**Solution: a crystal among crystals of space group Cm with a set formation energy**

Problem: find a crystal among 13 crystals of space group Cm with a formation energy of -0.7403 eV/atom, within 0.1000 eV/atom. Method: calculate the formation energy with WC in SIESTA 5.4.2, candidate by candidate. We begin from earlier calculations, which give the following mean nearest-neighbour distance for the candidates.

| candidate | mean nearest-neighbour distance (Å) |
|---|---|
| AlGa7As5P3 | 2.41 |
| Zr2HfNbO8 | 2.05 |
| Zn5SeS4 | 2.34 |
| Mg2ZnCdSeS3 | 2.41 |
| Zr2HfTiO8 | 2.01 |
| Ga5InAs5P | 2.45 |
| MgZnGeO4 | 1.84 |
| Ga5InSb3P3 | 2.48 |
| TaWCN | 2.19 |
| Al4In2As3P3 | 2.43 |
| TaNbN2 | 2.20 |
| Zn4Hg4Se3S5 | 2.39 |
| NbVO5 | 1.78 |

For crystals of space group Cm, earlier results show that mean nearest-neighbour distance and formation energy mostly rise together: a larger mean nearest-neighbour distance usually means a higher formation energy. The choice follows from this. We begin with Zr2HfTiO8. Its formation energy comes out as -3.4778 eV/atom. The value falls short of the target, which points to a crystal with a larger mean nearest-neighbour distance. Ga5InSb3P3 has 2.48 Å, and its calculation gives -0.1870 eV/atom. A linear estimate based on the last two results points to a mean nearest-neighbour distance of about 2.40 Å. We take Zn4Hg4Se3S5, whose mean nearest-neighbour distance of 2.39 Å is closest among those left, and get -0.5569 eV/atom. The linear estimate from the last two results is a mean nearest-neighbour distance of about 2.35 Å. Of the crystals left, Zn5SeS4, at 2.34 Å, is nearest, and it gives -0.7757 eV/atom. The search is therefore complete after four runs, and this crystal is the answer.